### Finding the biaxial strain in the (001) plane that gives MnFeNi9Pt (P4mm) a wanted density

At which biaxial strain in the (001) plane does MnFeNi9Pt (P4mm) have a density of 10.485 g/cm³, within 0.020 g/cm³? We answer this question with SevenNet-l3i5 calculations in SevenNet 0.13.0. We can only run the calculations at -3.6, -2.4, -1.2 and 0 %.

We begin with a run at 0 %, which gives 10.159 g/cm³. The current value is too low, and stretching a crystal usually lowers its density. The next setting is therefore -1.2 %. It returns 10.255 g/cm³. From a linear estimate based on the last two runs, we expect the target near -4.1 %. We run at -3.6 %, the closest available setting, and obtain 10.474 g/cm³. This lies within the tolerance of the target, so the search ends after three runs.

The following table summarises each run of this search in the order it takes place.

```
strain (%)  density (g/cm³)
0                    10.159
-1.2                 10.255
-3.6                 10.474
```